Our question is which of 8 crystals that contain zinc has a band gap equal to 1.894 eV, within a tolerance of 0.200 eV. We answer it by calculating one candidate at a time, with G0W0@PBEsol in VASP. The crystal structures used here had previously been relaxed with r2SCAN. We already know the mean atomic mass of all candidates. It is listed below.

| candidate | mean atomic mass (u) |
|---|---|
| ZnTe (zinc blende) | 96.49 |
| ZnPt3O6 (Cmmm) | 74.66 |
| ZnF2 (P4_2/mnm) | 34.46 |
| ZnCu2SiSeS3 (Cm) | 49.46 |
| YZn2InSi2N6 (P1) | 39.56 |
| CaZnC2O6 (R-3) | 22.55 |
| ZnInSiN3 (Cc) | 41.72 |
| MgZn2CdO4 (Pm) | 41.43 |

For crystals that contain zinc, earlier results suggest a simple rule: where the mean atomic mass is higher, the band gap is mostly smaller. We let this rule guide the search.

1. For the first run we choose YZn2InSi2N6, and obtain 2.958 eV.
2. Since the value is too high, the next candidate should have a higher mean atomic mass. We take ZnCu2SiSeS3 (49.46 u) and find 1.815 eV.

We have found a suitable crystal: ZnCu2SiSeS3, with 1.815 eV. This took two runs altogether.